Finding a wanted ionisation energy within films with (10-10) faces

Which of 12 films with (10-10) faces has an ionisation energy of 5.693 eV, within 0.100 eV? To answer this, PBEsol calculations in VASP were run for one candidate at a time.

Values of band gap for all candidates were available from earlier calculations and are tabulated below.

| candidate | crystal structure | film | band gap (eV) |
|---|---|---|---|
| GaN(10-10) | wurtzite | 11.0 Å | 1.597 |
| BeO(10-10) | wurtzite | 18.7 Å | 5.822 |
| Al6SbAs3P2(10-10) | P31m | 12.0 Å | 1.487 |
| CsMgCl3(10-10) | P6_3/mmc | 12.5 Å | 5.149 |
| BaNaBi(10-10) | P-62m | 14.8 Å | 0.340 |
| AlIn5N6(10-10) | P31m | 10.4 Å | 0.616 |
| ZrHfC2(10-10) | R-3m | 3.8 Å | 0.380 |
| Ga3Sb2As(10-10) | – | 11 Å, As at the surface | 0.546 |
| ScGa2InO6(10-10) | P-3m1 | 11.5 Å | 1.866 |
| SiC(10-10) | wurtzite | 10.7 Å, H-capped | 2.579 |
| MgS(10-10) | wurtzite | 10.5 Å | 3.191 |
| Sr2MgH5Cl(10-10) | – | 9 Å, Cl at the surface | 2.104 |

Among films with (10-10) faces, a larger band gap had mostly gone with a higher ionisation energy in earlier results. The search used this as a guide, within films with (10-10) faces only.

Candidate 1, ScGa2InO6(10-10), gave an ionisation energy of 6.428 eV.

The result lay above the target. The next candidate, AlIn5N6(10-10), had a smaller band gap (0.616 eV) and gave 5.407 eV.

Since the value fell short of the target, Al6SbAs3P2(10-10) was chosen for its larger band gap of 1.487 eV. Its result was 5.401 eV.

The rule of thumb failed for Al6SbAs3P2(10-10), whose result lay further from the target. The band gap was therefore not the whole story, and the search proceeded. Since the value fell short of the target, GaN(10-10) was chosen for its larger band gap of 1.597 eV. Its result was 5.749 eV.

This crystal met the target, so the search stopped here.